# Screening crystals that contain magnesium for a specified minimum direct gap

The task is to find, among 12 crystals that contain magnesium, a crystal with a minimum direct gap of 2.0 eV within 0.2 eV. We use PBEsol in the unnamed code and treat the candidates one by one.

The table below lists the formation energy for every candidate, taken from earlier calculations.

| candidate | formation energy (eV/atom) |
|---|---|
| MgInAgSe3 (Cm) | −0.635 |
| MgPbTeSe (R3m) | −0.713 |
| La2MgSiO6 (R-3) | −3.256 |
| Mg5CdTe6 (P31m) | −0.751 |
| MgSiO3 (R-3) | −2.824 |
| MgAg2GeSe4 (I-4) | −0.420 |
| SrMg2F6 (P-3m1) | −3.518 |
| MgP2O6 (C2/m) | −2.255 |
| MgPb2TeO6 (Fm-3m) | −1.506 |
| Mg2ZnO3 (P-6m2) | −2.275 |
| Mg2TiGeO6 (C2/m) | −2.515 |
| Mg3P2 (Ia-3) | −0.659 |

The choice of the next candidate follows a trend seen in earlier results for crystals that contain magnesium: a higher formation energy mostly comes with a smaller minimum direct gap. A first calculation, for MgInAgSe3, returns 0.2 eV. We are below the target and move to MgP2O6, whose formation energy of −2.255 eV/atom is lower. This gives 5.2 eV. A straight line through the last two results puts the target at a formation energy of about −1.218 eV/atom. Among the remaining candidates, MgPb2TeO6 comes nearest (−1.506 eV/atom), and it gives 2.6 eV. The value lies above the target. We therefore choose Mg5CdTe6, with a higher formation energy of −0.751 eV/atom, and obtain 2.1 eV. The crystal therefore satisfies the condition, and the search stops here.